**Target Young's modulus: a search over crystals of space group P-31m**

Target: a Young's modulus of 140.9 GPa, within 6.0 GPa. Candidates: 12 crystals of space group P-31m. Each is calculated with PET-OMat-S in UPET, one at a time.

The following table gives the volume per atom of every candidate. The values come from earlier calculations.

```json
[
  {"candidate": "CaAs2O6", "volume per atom (Å³)": 12.0},
  {"candidate": "Zr10CuAuSn6", "volume per atom (Å³)": 21.6},
  {"candidate": "CaCo2O6", "volume per atom (Å³)": 11.5},
  {"candidate": "Na2VF6", "volume per atom (Å³)": 13.4},
  {"candidate": "Zr3C2N", "volume per atom (Å³)": 12.8},
  {"candidate": "CaRh2O6", "volume per atom (Å³)": 13.0},
  {"candidate": "CdPb2Cl6", "volume per atom (Å³)": 30.1},
  {"candidate": "NiAs2O6", "volume per atom (Å³)": 10.2},
  {"candidate": "SrAs2O6", "volume per atom (Å³)": 13.0},
  {"candidate": "CuAuSn2", "volume per atom (Å³)": 21.8},
  {"candidate": "Ni2Cu7", "volume per atom (Å³)": 11.5},
  {"candidate": "CaIr2O6", "volume per atom (Å³)": 13.3}
]
```

Earlier data on crystals of space group P-31m show a trend. A larger volume per atom mostly comes with a lower Young's modulus.

1. A first calculation on Ni2Cu7 gives 162.1 GPa.
2. The result exceeds the target. We move to SrAs2O6, with a larger volume per atom of 13.0 Å³, and get 143.3 GPa.

This crystal matches the target. No further candidates are needed.